### Search over biaxial strain in the (0001) plane for a target volume per atom of TaMoTe4 (P-6m2)

At which biaxial strain in the (0001) plane does the volume per atom of TaMoTe4 (P-6m2) come to 25.7 Å³? The tolerance is 0.1 Å³. Runs are done with rev-vdW-DF2 in VASP. Calculations can be done for -2, -1, 0, +1 and +2 % and for no other settings.

At 0 %, the first calculation gives 26.1 Å³. The result is too high. From physics, stretching a crystal usually gives it more volume. That points to -1 % as the next setting. -1 % gives 25.7 Å³. This lies within the tolerance. The search ends.